### Finding the biaxial strain in the (001) plane at which MgZn4CdO6 (P2/m) reaches a given minimum direct gap

In this exercise we look for the biaxial strain in the (001) plane at which MgZn4CdO6 (P2/m) has a minimum direct gap of 1.187 eV, within 0.005 eV. The calculations are done with revPBE in FLEUR. We start from structures that had already been relaxed with r2SCAN. The setting cannot be varied freely here, because results can be obtained at -1.6, -0.8, 0, +0.8 and +1.6 % and at no other values.

The first run, at 0 %, gives 1.146 eV. The result falls short of the target. To learn which way to go, we add a run at -1.6 %, which yields 1.201 eV. The target therefore lies between the results at -1.6 % and 0 %, so the next run is at -0.8 %, which lies between them. It gives 1.178 eV. No available setting meets the tolerance. The target of 1.187 eV lies between the results for the neighbouring settings -1.6 % and -0.8 %, but both miss it by too much. Of the two, -0.8 % comes closest, giving 1.178 eV, and a straight-line interpolation between them places the target at about -1.11 %.